Task: find the biaxial strain in the (001) plane at which MnFeMo4B4 (P4/m) has a density of 8.36 g/cm³, give or take 0.01 g/cm³. Each run uses SevenNet-0 in SevenNet. Calculations can be run at 0, +1, +2 and +3 %, and at no other setting.

We start at 0 %. The result is 8.48 g/cm³. The result so far is too high. Physics gives a guide here: stretching a crystal usually lowers its density. Following it, we choose +1 % and obtain 8.43 g/cm³. A straight line through the last two runs reaches the target at about +2.4 %. The nearest setting available is +2 %. It gives 8.36 g/cm³. That is close enough to 8.36 g/cm³. The search stops after three runs.